We search 14 crystals of three elements for one with a mean nearest-neighbour distance of 2.90 Å, give or take 0.03 Å, running LDA in CP2K for one candidate at a time. For guidance we list the known mean atomic mass of each candidate:

| candidate | structure | mean atomic mass (u) |
|---|---|---|
| Al4GaP5 | R3m | 33.25 |
| CdSn5O6 | P4mm | 66.83 |
| AlTlS2 | P6_3/mmc | 73.87 |
| MgMn3Te4 | P-4m2 | 87.44 |
| InCuSe2 | I-42d | 84.08 |
| CoSnPb | Ima2 | 128.28 |
| Mg3SiTe | Pmmm | 45.72 |
| Zn2SeS | Amm2 | 60.45 |
| ScInN2 | I-42d | 46.95 |
| InTlSe2 | I4/mcm | 119.29 |
| ZrSO | P4/nmm | 46.43 |
| GaInS2 | P4/mmm | 62.17 |
| BiSb3Te6 | Cm | 133.99 |
| GaCuO2 | Pna2_1 | 41.32 |

Earlier results for crystals of three elements show that those with a higher mean atomic mass mostly have a larger mean nearest-neighbour distance. This guides the choice of candidates. The calculation for InTlSe2, our first pick, gives 2.80 Å. Since the value is too low, we try CoSnPb, which has a higher mean atomic mass (128.28 u). Result: 2.70 Å. CoSnPb breaks the expected trend and moves the value away from the target. We note that the mean atomic mass is not everything and continue. We need a higher value and turn to BiSb3Te6, with a higher mean atomic mass of 133.99 u. It returns 2.90 Å. The result meets the target of 2.90 Å, so this crystal is the answer.